The task is to find the pressure at which Bi2Sb2Se3S3 (R3m) has a minimum direct gap of 0.44 eV, give or take 0.01 eV. We use HSE03 in VASP and try one setting after another. It is important to know that the atomic positions and cell shapes came from an earlier relaxation with PBE+D3(BJ). Only 0, 1, 2, 3 and 4 GPa are available as settings for the runs, and any answer must be chosen from among them.

To get started, we calculate at 0 GPa and obtain 0.60 eV. Since the first run sat at the edge of the available settings and its value was too high, all remaining candidates lie on one side. Of these, 1 GPa comes next, and it gives 0.51 eV. Using a straight line through the last two points, we estimate that the target lies at about 1.8 GPa. The run at 2 GPa, the nearest available setting, yields 0.44 eV. The result lies within the tolerance, which means the search is finished. Reaching 0.44 eV took three runs.

Before moving on, let us collect the runs we have just described in one table, keeping the order in which they were done.

| pressure (GPa) | minimum direct gap (eV) |
|---|---|
| 0 | 0.60 |
| 1 | 0.51 |
| 2 | 0.44 |